Which biaxial strain in the (001) plane yields a volume per atom of 11.41 Å³ (within 0.02 Å³) for CoCu3 (Pmmm)? We answer with PBEsol calculations in VASP. Only 0, +1, +2 and +3 % are available as settings for the runs.

A first run at 0 % returns 11.11 Å³.

We know that stretching a crystal usually gives it more volume. With the current value too low, this points to +2 %, which yields 11.40 Å³.

That is close enough to the target 11.41 Å³, and the search ends. It takes two runs in total.